Task: find the share of Sr replaced by Mg at which the lattice parameter a of SrO (rock salt) reaches 5.07 Å, within 0.04 Å. Calculations use PET-OMAD-S+D3(BJ) in UPET 0.3.1. The available settings are limited to 0, 25, 50, 75 and 100 %, and no runs are possible in between.

Run 1 at 100 %: 4.18 Å. With 50 %, the next run gives 4.75 Å. This follows from the first run, which used the outermost setting and returned a value that was too low, so only one side of the range was left to search.

A straight line through the two latest points meets the target near 22 %, so 25 % is chosen. Result: 4.93 Å. Fitting a straight line to the last two results puts the target near 6 %. A run at 0 %, the nearest available setting, yields 5.07 Å. This agrees with the target within tolerance, which ends the search.